Calculations with PBEsol in VASP were run for InCl (Cmcm) to find the strain along [010] under uniaxial stress giving a uniaxial stress of -0.611 GPa, within 0.050 GPa. The available settings were -2.4, -1.2, +1.2 and +2.4 %, and no runs were made at other values.

At +1.2 %, the first calculation gave 0.252 GPa.

So far the value had been too high. It is established that more stretching needs more tensile stress, so -2.4 % was chosen for the next run, and it gave -0.584 GPa. With this result inside the tolerance, the search was complete after two runs.